For ScOF (P2_1/c), we search for the biaxial strain in the (001) plane that brings the effective electron mass to 2.689 mₑ, accepting any result within 0.010 mₑ. All runs use r2SCAN in VASP 6.6.1. Runs are available at -1, 0, +1 and +2 % and at no other settings.

We begin at 0 % and obtain 2.586 mₑ. This is too low. With a single run we cannot tell which direction to move, so a second run is made at −1 %. It gives 2.464 mₑ.

The linear estimate from the last two runs is about +0.8 %. The nearest setting we can use is +1 %, and it gives 2.682 mₑ. That is within the tolerance, and the search stops here, after three runs in total.